Among 8 crystals that contain arsenic, a crystal with a band gap of 2.1 eV (tolerance 0.1 eV) is sought. Each candidate is calculated separately with TASK in VASP 6.6.1. The geometries are those obtained from an earlier relaxation with HSE06. Candidates and their known mean atomic mass:

| candidate | mean atomic mass (u) |
|---|---|
| Al2CuAsSe2 (I-4m2) | 58.4 |
| MgSiAs2 (I-42d) | 50.6 |
| Na3AsSe4 (I-43m) | 57.5 |
| GaAs (wurtzite) | 72.3 |
| AlGa3Cd4As4S4 (R3m) | 69.6 |
| ZnGa2SiAs4 (I-42m) | 66.6 |
| Al2CuAsS2 (I-4m2) | 42.8 |
| Al2CuAsTe2 (I-4m2) | 74.6 |

Earlier results for crystals that contain arsenic show that those with a higher mean atomic mass mostly have a smaller band gap. This guides the choice of candidates. The search begins with GaAs, which gives 1.5 eV. Since the value falls short of the target, the search moves to a lower mean atomic mass. Al2CuAsS2, at 42.8 u, gives 2.1 eV. This is the crystal that was looked for. No further candidates are examined.